The question is at which biaxial strain in the (001) plane the mean nearest-neighbour distance of PbTiO3 (P4mm) reaches 1.9791 Å, within 0.0020 Å. I answered it with PBEsol calculations in VASP 6.6.1. The settings available are -2, -1, 0, +1 and +2 %. No other values can be run.

The first run, at +1 %, gives 2.0099 Å. The value so far is too high. Since stretching a crystal usually moves its atoms apart, the next setting to try is 0 %, and that gives 1.9991 Å. From the last two results, a straight line hits the target at roughly -1.9 %. The nearest setting, -2 %, gives 1.9803 Å. The result is within the tolerance around the target, which ends the search after three runs.